This search runs through 10 crystals of four elements one at a time, calculating the effective hole mass with LAK in VASP, until one gives 1.1 mₑ within 0.1 mₑ. The crystal structures were relaxed beforehand with r2SCAN. Previous calculations provide the following minimum direct gap for the candidates.

| candidate | minimum direct gap (eV) |
|---|---|
| Cu2GePbS4 (I-4) | 1.4 |
| ZrSnPb2Se6 (Cm) | 1.4 |
| YVNi2Sn2 (R3m) | 0.9 |
| KHf2BiS6 (P4/mmm) | 0.8 |
| Sc3AlInN5 (R3m) | 2.3 |
| K2AuSbCl6 (Fm-3m) | 1.8 |
| In5SbAs3P (Cm) | 0.4 |
| LaLuSc2O6 (P-3m1) | 3.6 |
| Sr3HfTi2O9 (P4/mmm) | 2.8 |
| Ca2HfSnO6 (C2/m) | 5.1 |

Previous results on crystals of four elements indicate that the effective hole mass is mostly larger when the minimum direct gap is larger. This trend directs the search. First, LaLuSc2O6 is calculated. Result: 2.1 mₑ. This is too high, so the next candidate has a smaller minimum direct gap: ZrSnPb2Se6, with 1.4 eV. It gives 1.1 mₑ. The search ends with this crystal.